## Selecting a crystal by its band gap from among crystals that contain selenium

The task is to find, among 10 crystals that contain selenium, a crystal with a band gap of 1.081 eV, within 0.040 eV. Candidates are calculated one after another with MS2 in GPAW. The calculations use structures that had previously been relaxed with r2SCAN+rVV10.

The mean atomic mass is already known for each candidate and is listed below.

| candidate | mean atomic mass (u) |
|---|---|
| WMo3Te7Se (Pm) | 120 |
| Ge2TeSe (Pmc2_1) | 88 |
| Ge2SeS (Pmn2_1) | 64 |
| Ge4Se3S (Pm) | 70 |
| Ta3WTe7Se (Pm) | 142 |
| GeSnSe4 (P-3m1) | 85 |
| MoSe2 (P6_3/mmc) | 85 |
| Sn4Se3S (Pm) | 93 |
| SnPbSeS (P-6m2) | 109 |
| Ga2Ge2Se5 (P-3m1) | 76 |

Earlier results for crystals that contain selenium show that those with a higher mean atomic mass mostly have a smaller band gap. This guides the choice of the next candidate.

The search opens with Sn4Se3S. Its band gap is 0.619 eV.

The result falls short of the target. The next candidate therefore has a lower mean atomic mass: Ge4Se3S (70 u), which gives 1.076 eV.

Since this is within the tolerance, this crystal is the one that was looked for.